The band gap of LaH2F (P6/mmm) should come to 2.793 eV, within 0.060 eV. The share of La replaced by Y that achieves this is sought with r2SCAN in the unnamed plane-wave code. Runs are possible only at 0, 33.3, 66.7 and 100 %.

Run one: 66.7 %, giving 2.255 eV.
Below target. A second run at 100 % is needed to see the direction, and it gives 1.676 eV.
From the last two runs, a linear estimate gives roughly 36 %. 33.3 % is the nearest setting on offer, and it yields 2.620 eV.
The last step went the right way but not far enough. Next comes 0 %, further on. It gives 2.800 eV.
This lies within the tolerance. Done in four runs.
Interpolation between the runs puts exactly 2.793 eV at roughly 1.3 %.